# A search over the pressure for a desired minimum optical phonon frequency in P (Cmce)

The question considered here is which pressure brings the minimum optical phonon frequency of P (Cmce) to 69.7 cm⁻¹, to within 1.0 cm⁻¹. It is answered by calculations in SIESTA 5.4.2 with LDA. Runs were possible at 0, 0.5, 1 and 2 GPa only, and the discussion below is confined to these settings.

At 0 GPa, the initial calculation yields a value of 83.2 cm⁻¹. With the initial run placed at the end of the range and its result lying above the target, every remaining candidate setting lies on a single side. Of these, 1 GPa is taken next, and it gives 70.0 cm⁻¹. This lies within the tolerance, and the search therefore ends after two runs.